Using LDA in CP2K, I searched for the pressure at which the calculated lattice parameter c of Al4Sb3As (Cmmm) equals 3.427 Å to within 0.004 Å. Calculations can be carried out only at the following settings: 0, 2, 4 and 6 GPa.

I started the search at 2 GPa, which gave 3.392 Å. Given that pressure usually shortens the lattice parameters, and that the value so far was too low, the appropriate next setting was 0 GPa. At this setting I found 3.424 Å. This is close enough to 3.427 Å to fall within the tolerance, so no further runs were needed.